The share of S replaced by Te is sought at which Li2S (antifluorite) has an entropy at 298 K of 31.0 J/(K·mol of atoms), to within 0.6 J/(K·mol of atoms). The entropy at 298 K is calculated with PET-OMAD-S using UPET 0.3.1. Runs can be performed at 0, 25, 75 and 100 %, and at no other setting.

At 0 %, the first run yields 20.0 J/(K·mol of atoms). The first run used the extreme setting at one end of the available range, and its value was already too low. Only settings on one side of it could therefore raise the value, and the next run used 75 %, which gave 28.3 J/(K·mol of atoms). From a straight line through the two latest runs, the target lies at about 99 %. The nearest setting available is 100 %. It gives 31.2 J/(K·mol of atoms). This meets the target within the tolerance. In total, three runs were needed.